Using CP2K 2026.2 at the PBE+D3 level, we search for the pressure that brings the lattice parameter c of ZnPb3S4 (R-3m) to 39.81 Å within 0.02 Å. The accessible settings are limited to 0, 0.5, 1 and 2 GPa.

Starting from 0 GPa, the result is 40.14 Å. At this stage the result is too high. It is known that pressure usually shortens the lattice parameters. The search therefore moves to 0.5 GPa, which yields 40.05 Å. Linear estimation from the last two points suggests about 1.83 GPa, so 2 GPa is run next, yielding 39.82 Å. The result agrees with the target of 39.81 Å within the tolerance, and the search is complete.